Finding the strain along [11-20] under uniaxial stress that gives SiC (R3m) a set uniaxial stress

At which strain along [11-20] under uniaxial stress does SiC (R3m) reach a uniaxial stress of -5.7 GPa, within 1.0 GPa? MEAM calculations in LAMMPS 22 Jul 2025 answer this. The search is restricted to the settings -3, -1.5, +1.5 and +3 %.

Start at +1.5 %, which gives 5.3 GPa. More stretching needs more tensile stress. With the value too high, the search moves to -1.5 %, which gives -5.5 GPa. The result is close enough to -5.7 GPa, so the search is complete after two runs.